### Searching crystals that contain molybdenum for a target density

Which of these 10 crystals that contain molybdenum has a density of 6.09 g/cm³, within 0.30 g/cm³? We find out by running PET-OMAD-S in UPET on one candidate at a time.

The table gives the mean atomic mass of each candidate, which we know from the start:

```
candidate  structure  mean atomic mass (u)
AgPtMo2         Pmm2                123.71
TaMoN2          Pmma                 76.23
Ta3Mo3CN5         P2                 76.06
TaWMo           I4mm                153.58
Mo3PC2           R32                 57.14
TaMo3         P4/mmm                117.20
GaMo2C      P6_3/mmc                 68.41
MoSnO5            Pm                 42.09
MoSiC2        P6_3mc                 37.01
Nb2MoN3        P-3m1                 53.96
```

We lean on a trend from earlier results. In crystals that contain molybdenum, the ones with a higher mean atomic mass mostly show a higher density, and that tells us where to look. The first candidate is GaMo2C, which gives 8.73 g/cm³. Since we're above the target, we try MoSnO5, with its lower mean atomic mass of 42.09 u. It gives 5.16 g/cm³. A straight line through the last two results aims at a mean atomic mass near 48.95 u. So we run Nb2MoN3, whose mean atomic mass of 53.96 u is the closest left, and get 8.70 g/cm³. Here the search comes up empty. The rule and the data so far tell us to look for a mean atomic mass between 42.09 u and 53.96 u. We go through the remaining candidates, and none of them lies there. Of all the results, the value for MoSnO5, 5.16 g/cm³, comes nearest.